Runs with PBE in GPAW are to find the share of Te replaced by Se at which the mean nearest-neighbour distance of Te (P3_121) is 2.51 Å, within 0.02 Å. Settings other than 0, 33.3, 66.7, 83.3 and 100 % cannot be run.

The first setting, 100 %, gives 2.41 Å. Since the first run already sat at an end of the range and came out too low, the search can only move the other way. 66.7 % gives 2.52 Å. The target of 2.51 Å is met within tolerance, so the search stops here. An interpolation between runs puts exactly 2.51 Å at about 69.7 %.